## Finding the strain along [100] under uniaxial stress at which Si3GeO8 (P2/m) reaches a target volume per atom

We look for the strain along [100] under uniaxial stress at which Si3GeO8 (P2/m) has a volume per atom of 8.293 Å³. A difference of 0.007 Å³ is allowed. The runs use rev-vdW-DF2 in VASP. Only a fixed set of settings can be used. These are -3.6, -2.4, -1.2 and 0 %.

At 0 %, the first run gives 8.334 Å³. With the value too high, and knowing that stretching a crystal usually gives it more volume, we choose -1.2 %. This run gives 8.291 Å³. We have reached the target. The setting is -1.2 %, and the value is 8.291 Å³. An interpolation between the runs puts exactly 8.293 Å³ at about -1.14 %.